The aim is to find the thickness of a film with (001) faces at which the minimum direct gap of ZrO2 (I4_1/amd) reaches 3.21 eV, within 0.01 eV. This is determined by calculations with PBE in GPAW. Calculations are available only at 8.1, 10.8, 13.5 and 16.2 Å.

At 8.1 Å, the first calculation yielded 3.36 eV. The first run was made at the extreme end of the available settings, and its result was too high. Only settings on one side therefore remain, and 13.5 Å was taken next. It gave 3.24 eV. This moved towards the target without reaching it. Continuing in the same direction, 16.2 Å gave 3.21 eV. This lies within the tolerance, and the search was completed.